**Finding the biaxial strain in the (001) plane that gave Fe4Ni3Pt (C2/m) a set density**

The question was at which biaxial strain in the (001) plane the density of Fe4Ni3Pt (C2/m) came to 10.14 g/cm³, within 0.01 g/cm³. This was answered by PBE calculations in VASP. Only the settings 0, +0.5, +1 and +1.5 % were available for runs.

The series began at 0 %, with a result of 10.28 g/cm³.

So far the result was too high. It is known that stretching a crystal usually lowers its density. On that basis +0.5 % was chosen next. It gave 10.23 g/cm³.

A linear estimate placed the target at about +1.40 %. The run was made at +1.5 % instead, as the nearest possible setting, and gave 10.14 g/cm³.

The search ended here, since the result was inside the tolerance. Total: three runs.